Which of the crystals of four elements has the wanted effective hole mass

The task is to find, among 13 crystals of four elements, a crystal with an effective hole mass of 0.846 mₑ, give or take 0.020 mₑ. We compute the candidates one by one with HSE06 in VASP 6.6.1. We already have the band gap of every candidate from earlier calculations. The table shows them.

| candidate | structure | band gap (eV) |
|---|---|---|
| AlGaCu2Te4 | I-4 | 1.6 |
| Cu2HgSnSe4 | I-4 | 0.4 |
| Zn2GePbP4 | I-4 | 1.2 |
| Ga2Au2TeS3 | C2 | 1.6 |
| MgGeSbAs | P-4 | 1.2 |
| SrAlGaS4 | P4/nbm | 3.7 |
| CsRbPb2Br6 | P4/mmm | 2.3 |
| Al3Ga2InSb6 | P3m1 | 0.6 |
| InAg2BS4 | I-4 | 2.2 |
| ZnAlPSe | R3m | 2.9 |
| GaInAg2O4 | P2/m | 1.7 |
| Mg2AlCuTe4 | I-42m | 2.5 |
| Ca2Mg4Se3S3 | P2/c | 3.4 |

In crystals of four elements, a larger effective hole mass mostly goes with a larger band gap, according to earlier results. This guides the search.

1. The search begins with Cu2HgSnSe4. The result is 0.137 mₑ.
2. Since the result is too low, the next candidate has a larger band gap: Ca2Mg4Se3S3, at 3.4 eV, giving 0.481 mₑ.
3. Below target. SrAlGaS4 has a larger band gap, 3.7 eV, and gives 0.859 mₑ.

The result meets the target of 0.846 mₑ, so this is our crystal.